### Searching crystals of four elements for a wanted band gap

Question: which of 13 crystals of four elements reaches a band gap of 0.4 eV, to within 0.1 eV? Candidates are run one after another with PBE+D3 in GPAW 26.7.0. For the structures, we relied on a prior relaxation with PBE.

We already have the mean atomic mass for all candidates, as shown here:

```
candidate	structure	mean atomic mass (u)
GaIn3As2P2	Cm	78
Cs4LiAgBi2	C2/m	133
MgZnGe2O6	C2/c	33
GaIn5Sb2As4	Pm	99
AlInCu2O4	P-3m1	42
Al2GaBSb4	Pm	78
Na2BiH2I	Pm	64
Si2GeSn3O12	P1	38
BaCu2PCl	I4mm	66
Al2Ga3Sb4P	Cm	78
In3SbAsP	P3m1	95
Si2GeSn3S12	P1	48
Ba2TlCuO5	P4/mmm	69
```

For crystals of four elements, earlier results point to a rule: a higher mean atomic mass usually means a smaller band gap. That guides the choice of candidates.

A first calculation for Al2Ga3Sb4P gives a band gap of 0.2 eV. Too low. We move to a lower mean atomic mass and try Ba2TlCuO5 (69 u), which gives 0.0 eV. Ba2TlCuO5 didn't behave as the rule of thumb suggests, and the result drifted from the target. Other factors besides the mean atomic mass matter here, and we keep going. Since that is too low, we pick Na2BiH2I, whose mean atomic mass is lower at 64 u. Its result is 0.4 eV. This is the crystal the search was after, found after three runs.